### Ta3Nb3Si4 (Amm2): finding the right biaxial strain in the (001) plane for a target strain normal to the plane

So for Ta3Nb3Si4 (Amm2), we're looking for the biaxial strain in the (001) plane where the strain normal to the plane comes out at -0.564 %, within 0.100 %. The runs are r2SCAN, done in VASP. Runs are possible at -1.6, -0.8, +0.8 and +1.6 %. That's the full list.

Let's begin at -1.6 %. We get 1.200 %.

The last value was too high. We know a crystal that is stretched in a plane usually gets thinner across it. That tells us the side to search. +0.8 % is next, and it gives -0.568 %.

That is close enough to -0.564 %. The search is done after two runs.

Interpolating between runs, exactly -0.564 % would come at roughly +0.795 %.